## Matching a set electronic permittivity within crystals that contain caesium

Which of the 17 crystals that contain caesium reaches an electronic permittivity of 3.91, within 0.08, follows from calculations with PBE in Quantum ESPRESSO 7.5, run for one candidate at a time.

Each candidate already has a calculated minimum direct gap from earlier work, listed here:

| candidate | structure | minimum direct gap (eV) |
|---|---|---|
| CsAgF2 | P4/mmm | 1.9 |
| Cs2PtBr6 | Fm-3m | 1.4 |
| Cs2AgAsCl6 | Fm-3m | 2.3 |
| Cs2HBr | P4/mmm | 3.3 |
| Cs2BrCl | P4/mmm | 4.5 |
| CsRbSnBr6 | F-43m | 1.3 |
| Cs3BrCl2 | Immm | 4.5 |
| Cs2YAgF6 | Fm-3m | 3.6 |
| CsCaF3 | cubic perovskite | 7.0 |
| Cs2S | antifluorite | 2.5 |
| Cs2LiYCl6 | Fm-3m | 5.0 |
| Cs2IBr | P4/mmm | 3.8 |
| CsNaTe | P4/nmm | 2.1 |
| Cs2GeF6 | Fm-3m | 6.0 |
| CsInI2 | P-3m1 | 2.6 |
| CsTlBr2 | P-3m1 | 3.3 |
| CsCdF3 | cubic perovskite | 4.2 |

Earlier results for crystals that contain caesium show that those with a larger minimum direct gap mostly have a lower electronic permittivity. This guides the choice of candidates.

The first result, for Cs2LiYCl6, is 2.88.

The value is too low, so CsInI2, with a smaller minimum direct gap of 2.6 eV, comes next and gives 3.92.

This crystal is the one the search looks for, so the search stops here.